This search looked for the biaxial strain in the (110) plane at which K2HgO2 (I4/mmm) had a band gap of 2.134 eV, within 0.005 eV. All runs used PBEsol in GPAW 26.7.0. Runs were limited to -3, -2, -1 and 0 %, and the answer was sought among these settings only.

At -1 %, the first calculation gave 2.105 eV. Because the value was too low and one run could not tell the direction, the next run was placed at -2 %. It gave 2.074 eV. A linear estimate from the last two runs put the target at about -0.1 %, so we ran at 0 %, the closest setting available. It gave 2.136 eV. This was close enough to the target, and we stopped the search at that point.